### Tuning the lattice parameter a of BeSnTeC (I2_12_12_1) by pressure

At which pressure does BeSnTeC (I2_12_12_1) reach a lattice parameter a of 5.07 Å, within 0.01 Å? We determine this by r2SCAN calculations with VASP 6.6.1. In this protocol, the allowed settings are fixed to 0, 1.5, 3 and 4.5 GPa. Intermediate settings cannot be run.

We begin with 0 GPa, which yields 5.16 Å. Known from physics: pressure usually shortens the lattice parameters. With the current value too high, the search moves to 1.5 GPa and obtains 5.13 Å. From a linear estimate through the two most recent runs, the target should lie at about 4.5 GPa. The next run is at 4.5 GPa, the nearest available setting, and gives 5.07 Å. The target is reached within the tolerance after three runs, and the search is complete.

The table below lists every run described above, in the order in which it was made.

```
pressure (GPa)  a (Å)
0                5.16
1.5              5.13
4.5              5.07
```